This search covers 15 crystals of three elements. The goal is an effective electron mass of 0.65 mₑ within 0.03 mₑ, and we calculate candidates one at a time using PBEsol in GPAW.

Earlier calculations give the band gap of each candidate, listed below.

| candidate | structure | band gap (eV) |
|---|---|---|
| CaY2Se4 | spinel | 2.04 |
| CaCN2 | R-3m | 3.53 |
| MgZnO2 | P6_3mc | 1.63 |
| KIO4 | I4_1/a | 2.20 |
| InPO4 | P3_121 | 3.17 |
| Zn2TeSe | Pmn2_1 | 0.83 |
| ZnCd2F6 | Immm | 2.95 |
| Cs2SiCl6 | Fm-3m | 3.25 |
| Cu2IBr | R3m | 0.54 |
| AlIn4P5 | Cm | 0.98 |
| Ge2SeS3 | P1 | 1.91 |
| Cd3Te2S | I-4m2 | 0.52 |
| SrCaO2 | Pnma | 3.12 |
| Zn4TeSe3 | Amm2 | 0.74 |
| K3AuO | Pm-3m | 0.49 |

To pick the next candidate, it helps that in earlier results for crystals of three elements, those with a larger band gap mostly had a larger effective electron mass.

To start, we calculate MgZnO2 and get 0.24 mₑ. Below the target. Cs2SiCl6 has a larger band gap, 3.25 eV, and gives 0.64 mₑ. With that, the crystal we were after is found, after two runs.